Which of 14 crystals of three elements has a mean nearest-neighbour distance of 2.08 Å, within 0.03 Å? The mean nearest-neighbour distance is calculated with LDA in SIESTA 5.4.2, one candidate at a time. The candidates and their known mean atomic masses:

| candidate | structure | mean atomic mass (u) |
|---|---|---|
| TaMo3N4 | P2/m | 66 |
| Ga2InP3 | P3m1 | 58 |
| Zn3SeS2 | Cm | 57 |
| Mg6SeS5 | P-62m | 32 |
| Al2Co5Cu | P3m1 | 52 |
| Ga2InN3 | P-3m1 | 49 |
| Ga2PN | P-4m2 | 46 |
| AlNiAg2 | F-43m | 75 |
| ScAl5N6 | P3m1 | 22 |
| Sc2Sn2O7 | C2/m | 40 |
| SrTiO3 | cubic perovskite | 37 |
| ScAl3N4 | Cm | 23 |
| PdPtTe4 | P2_1/c | 135 |
| Mn2CoGe | F-43m | 60 |

The choice is guided by earlier results for crystals of three elements: where the mean atomic mass is higher, the mean nearest-neighbour distance is mostly larger as well.

First: ScAl5N6, with a mean nearest-neighbour distance of 1.90 Å. Too low, so next is Sc2Sn2O7, with its higher mean atomic mass (40 u). It comes out at 1.97 Å. Joining the last two results by a straight line points to a mean atomic mass of about 68 u. Among the rest, TaMo3N4, at 66 u, is closest. Its result is 2.16 Å. The last two results, on a straight line, call for a mean atomic mass near 55 u. Zn3SeS2 comes closest with 57 u and gives 2.33 Å. This runs against the rule of thumb: Zn3SeS2 lands further from the target. Mean atomic mass is not the only factor. We are above the target, which points to a lower mean atomic mass. The next candidate is Ga2PN, with a mean atomic mass of 46 u, and it gives 2.09 Å. The match to 2.08 Å identifies this crystal as the one sought. Five runs were made in all.